We look for a density of 5.226 g/cm³, within 0.200 g/cm³, among 11 crystals that contain titanium. The candidates are calculated one after the other with PBE+U, run in Quantum ESPRESSO 7.5. We start from what is known. The following table lists the mean atomic mass of each candidate.

```
candidate,structure,mean atomic mass (u)
KLaHfTiO6,F-43m,50.0
TiO2,P6_222,26.6
MgTi2PbO6,I4mm,42.3
HfTiPb2O6,P4mm,73.7
HfTiO4,Cmmm,48.4
TiO2,P3_121,26.6
CaTi2PbSO5,Amm2,45.5
HfTiO4,P2/c,48.4
NaTi2BiO6,P4mm,42.4
CaTiO3,cubic perovskite,27.2
HfTiGe2O8,I-4m2,41.6
```

In earlier results for crystals that contain titanium, crystals with a higher mean atomic mass mostly show a higher density. The choice of candidate follows this trend.

The search opens with HfTiO4 (P2/c), whose density turns out to be 6.154 g/cm³. We are above the target, so the next crystal should have a lower mean atomic mass. MgTi2PbO6 fits, with 42.3 u, and gives 5.095 g/cm³. This crystal meets the target of 5.226 g/cm³. The search took two runs.